At which share of As replaced by P does the lattice parameter c of CaAs3 (C2/m) reach 5.808 Å, to within 0.010 Å? Calculations with r2SCAN in VASP 6.6.1 answer the question. The available runs cover 0, 16.7, 66.7, 83.3 and 100 % and nothing in between.

At 0 %, the first calculation yields 5.839 Å. An extreme setting was tried first, and the result was too high. The settings on the far side of it do not exist, so the search turns to 16.7 %. This run gives 5.808 Å. This result falls inside the tolerance, and the search stops here.